This search looks among 11 crystals that contain arsenic for a shear modulus of 56 GPa within 1 GPa. Candidates are taken one by one, and each is calculated with PET-OMat-S+D3(BJ) in UPET 0.3.1. The following table collects the formation energy of the candidates, as obtained in earlier calculations.

```
candidate      structure  formation energy (eV/atom)
AlInSbAs              Pm                      -0.127
GaInAs2             P3m1                      -0.195
Al3Ga3Sb3As2P       P31c                      -0.204
Al2InAsP2           Imm2                      -0.404
AlGa4InAs6            R3                      -0.276
AlIn3SbAsP2           Pm                      -0.148
BiAsTe2Se            R3m                      -0.164
Ca6SbAsN2          Fm-3m                      -1.214
CaMg2BiAs           P3m1                      -0.695
AlGa7As6P2            R3                      -0.218
In8As7P               R3                      -0.093
```

Earlier results for crystals that contain arsenic show that those with a higher formation energy mostly have a lower shear modulus, and we use this to guide the choice.

AlIn3SbAsP2 is the first candidate. Its result is 26 GPa. The result lies below the target, so we pick Ca6SbAsN2, whose formation energy of -1.214 eV/atom is lower. Its result is 56 GPa. This crystal therefore meets the target of 56 GPa, and the search is complete.